The search covers 8 crystals that contain tellurium and seeks a minimum direct gap of 0.45 eV, within 0.04 eV. The minimum direct gap of each candidate is calculated separately with r2SCAN in the unnamed code.

Earlier calculations give the formation energy of each candidate, listed in the following table.

```
candidate     structure  formation energy (eV/atom)
Zn6TeSe3S2           P2                       -0.64
Cd2Pb3Te3Se2         Cm                       -0.47
Mg2Cd3Te5           R3m                       -0.76
Tl2BiSbTe4         C2/m                       -0.30
CdPb3Te2Se2         R3m                       -0.56
Ba2MgTeO6         Fm-3m                       -2.52
MgGaInTe4           I-4                       -0.62
GePb4Te5           R-3m                       -0.39
```

Within crystals that contain tellurium, earlier results link a higher formation energy to a smaller value of minimum direct gap in most cases. The candidates are chosen accordingly.

First, Mg2Cd3Te5 is calculated, giving a minimum direct gap of 1.60 eV. Because the result is too high, GePb4Te5 is calculated next. Its formation energy of -0.39 eV/atom is higher, and it yields 0.89 eV. The result lies above the target. The search therefore moves to Tl2BiSbTe4, whose formation energy is higher at -0.30 eV/atom, and obtains 0.47 eV. This crystal matches the target 0.45 eV, so the search stops here after three runs.